Screening crystals that contain tantalum for a target formation energy

The task was to identify which of 10 crystals that contain tantalum has a formation energy of 0.21 eV/atom within 0.04 eV/atom. The formation energy was computed successively for individual candidates with PBEsol in GPAW.

Values of the volume per atom from earlier calculations are collected for all candidates in the following table.

```
candidate  structure  volume per atom (Å³)
TaFe            Cmmm                14.214
Ba2LuTaO6     P4/mmm                14.679
Ti2TaNbB8       Pmmm                 8.718
TiTa2W2C5       C2/m                10.470
ZrTaC2        P4/nmm                11.756
ZrTaSi2         Pmmn                16.691
TiTa2VC4        Pmmm                10.274
Hf3Ta2          P3m1                20.069
TaNbMo          P3m1                16.722
TaNbAl6        P-6m2                15.788
```

Earlier results establish a tendency within crystals that contain tantalum: those with a larger volume per atom mostly have a higher formation energy. The candidates were chosen with this in mind.

The search started with TiTa2VC4, whose formation energy comes out as −0.69 eV/atom.

To raise the result, we selected a crystal with a larger volume per atom: TaFe, at 14.214 Å³. Its calculation yields 0.01 eV/atom.

Fitting a straight line to the last two points, the target corresponds to a volume per atom near 15.340 Å³. TaNbAl6, at 15.788 Å³, is the nearest candidate left and yields −0.19 eV/atom.

The outcome for TaNbAl6 does not follow the rule of thumb, suggesting that the volume per atom accounts for only part of the variation. With the value below the target, the search moved to TaNbMo, a crystal with a larger volume per atom (16.722 Å³), which gives −0.09 eV/atom.

Linear estimation from the two most recent results points to a volume per atom of about 19.524 Å³. Among the remaining crystals, Hf3Ta2, with 20.069 Å³, is closest and gave 0.21 eV/atom.

This agrees with the target of 0.21 eV/atom within the tolerance, so this crystal is the one sought, identified after five runs.